The question: which of 12 crystals with the zinc-blende structure has an elastic constant C12 of 85 GPa, within 5 GPa? We calculate the elastic constant C12 with SevenNet-0 in SevenNet, one candidate at a time.

Here is the mean nearest-neighbour distance for each candidate, taken from earlier calculations.

| candidate | mean nearest-neighbour distance (Å) |
|---|---|
| TiC | 2.06 |
| HfC | 2.18 |
| GeSn | 2.69 |
| BeTe | 2.45 |
| BN | 1.57 |
| GaAs | 2.49 |
| GaN | 1.97 |
| ZnS | 2.36 |
| CdO | 2.23 |
| CuSe | 2.38 |
| LiCl | 2.39 |
| AlN | 1.91 |

For crystals with the zinc-blende structure, earlier results suggest a simple rule: a larger mean nearest-neighbour distance mostly means a lower elastic constant C12. We follow it here.

First up is LiCl, with an elastic constant C12 of 19 GPa.

That is too low, so next we take a crystal with a smaller mean nearest-neighbour distance: TiC, whose mean nearest-neighbour distance is 2.06 Å. It gives 151 GPa.

By a linear estimate, the target should sit at a mean nearest-neighbour distance near 2.23 Å. So we try CdO, whose mean nearest-neighbour distance of 2.23 Å is closest, and obtain 82 GPa.

That matches 85 GPa within the tolerance, so this crystal is our answer.